MoS2 (P6_3/mmc): locating the biaxial strain in the (0001) plane that yields a chosen band gap

The question is at which biaxial strain in the (0001) plane the band gap of MoS2 (P6_3/mmc) reaches 0.55 eV, within 0.02 eV. Calculations with LDA in CP2K 2026.2 are used to answer it. Only the settings 0, +1.2, +2.4 and +3.6 % were available for the calculations.

The series began at 0 %, with a result of 0.70 eV. Because the first run was made at the extreme setting and its result was too high, the search can proceed in one direction only. The run at +1.2 % followed and gave 0.67 eV.

Since the last step did not go far enough, +3.6 % was tried next. The result was 0.35 eV. The last two results, joined by a straight line, indicate roughly +2.1 %. At +2.4 %, the closest setting, the result was 0.56 eV. The target is thus met within the tolerance, and the search concludes.